## Finding the strain along [010] under uniaxial stress that gives In3Cu7 (C2) a chosen transverse strain

Calculations with PET-OMAD-S in UPET are used to answer one question: at which strain along [010] under uniaxial stress does In3Cu7 (C2) reach a transverse strain of -0.7 %, within 0.1 %? Not every setting can be computed. The runs are limited to -2, -1, +1 and +2 %.

A first calculation at -2 % gives 0.7 %. Here the result is too high. Since a crystal that is stretched in one direction usually shrinks across it, we can tell where to look rather than guess. The next run uses +1 %, and it yields -0.4 %. A straight line through the last two runs reaches the target at about +1.8 %. The nearest available setting is +2 %, which gives -0.7 %. The result lies within the tolerance, so no further runs are needed.